## On the biaxial strain in the (001) plane required for a given minimum direct gap in MgF2 (rutile)

Using GPAW 26.7.0 and PBE+D3(BJ), a series of runs was performed on MgF2 (rutile) to locate the biaxial strain in the (001) plane at which its minimum direct gap equals 7.06 eV within 0.01 eV. Runs can be carried out at -1, -0.5, 0, +0.5 and +1 % and at no other settings.

The first run, at 0 %, gives 6.99 eV. The result lies too low, and one run alone does not indicate the direction of change. A second calculation at -0.5 % yields 7.02 eV. A straight line through the last two runs reaches the target at about -1.17 %. The nearest available setting, -1 %, gives 7.06 eV. This result is close enough to the target, within the stated tolerance, and the search ends at this point.